Which of 12 crystals that contain tin has a bulk modulus of 64.6 GPa, within 3.0 GPa? To find out, I calculated the bulk modulus of the candidates one at a time with PET-OMat-S in UPET 0.3.1.

As a starting point, here are the mean nearest-neighbour distances of the candidates from earlier calculations.

| candidate | mean nearest-neighbour distance (Å) |
|---|---|
| GaSnTe2 (P4/mmm) | 3.094 |
| Cu5Au3Sn8 (Pm) | 2.653 |
| Zr3Sn3N8 (R3) | 2.071 |
| CdNiSn2 (P-3m1) | 2.686 |
| Sn6C5 (C2/m) | 2.367 |
| Mn3Fe3Sn2N2 (P-4m2) | 2.124 |
| SiSnC (Cm) | 2.095 |
| YMgAuSn (F-43m) | 3.099 |
| BaSn2 (P-3m1) | 3.180 |
| PtSn3Se4S4 (C2/m) | 2.539 |
| MnCr3GaSn (P4mm) | 2.502 |
| PtSn3Se7S (Cm) | 2.586 |

The search was guided by a trend seen in earlier results for crystals that contain tin, namely that a larger mean nearest-neighbour distance mostly comes with a lower bulk modulus.

The first candidate was Cu5Au3Sn8, for which the bulk modulus came out as 73.4 GPa. That is too high, so I took a crystal with a larger mean nearest-neighbour distance next: CdNiSn2, with a mean nearest-neighbour distance of 2.686 Å. It gave 63.7 GPa. This is the crystal I was looking for, so the search ends here.